Using CP2K with LDA, a series of runs for MgGeN2 (R3m) was made to locate the biaxial strain in the (0001) plane that gives a density of 4.294 g/cm³ to within 0.010 g/cm³. At -2, -1, 0, +1 and +2 %, and at no other setting, runs could be performed.

A value of 4.438 g/cm³ is obtained in the first run, at 0 %. Given that stretching a crystal usually lowers its density, and that the value so far is too high, the next setting is +1 %. It gives 4.366 g/cm³. Next, +2 % is chosen as the available setting nearest to +2.0 %, where a straight line through the last two results meets the target. It gives 4.297 g/cm³. Since this is within the tolerance, no further runs are needed, and the search is complete after three runs.

For reference, the runs discussed above are summarized below in chronological order.

| strain (%) | density (g/cm³) |
|---|---|
| 0 | 4.438 |
| 1 | 4.366 |
| 2 | 4.297 |